The aim is to find the biaxial strain in the (110) plane that brings the density of YSc4N5 (I4/m) to 4.661 g/cm³ with a tolerance of 0.010 g/cm³. Calculations are carried out at the PBEsol level in the unnamed code. The settings considered here are limited to -2, -1, 0, +1 and +2 %.

A first run is performed at 0 % and gives 4.765 g/cm³. The present value is too high. Because stretching a crystal usually lowers its density, the appropriate next setting is +2 %, and this yields 4.623 g/cm³. From a linear estimate through the last two points, the target should lie at roughly +1.5 %. At +1 %, the closest available setting, we obtain 4.694 g/cm³. The target of 4.661 g/cm³ lies between the results for the adjacent settings +1 % and +2 %, yet neither falls within the tolerance. The closer of the two is +1 %, at 4.694 g/cm³, and linear interpolation places the target at approximately +1.5 %.

The runs described above are listed below in the order in which they were carried out.

| strain (%) | density (g/cm³) |
|---|---|
| 0 | 4.765 |
| 2 | 4.623 |
| 1 | 4.694 |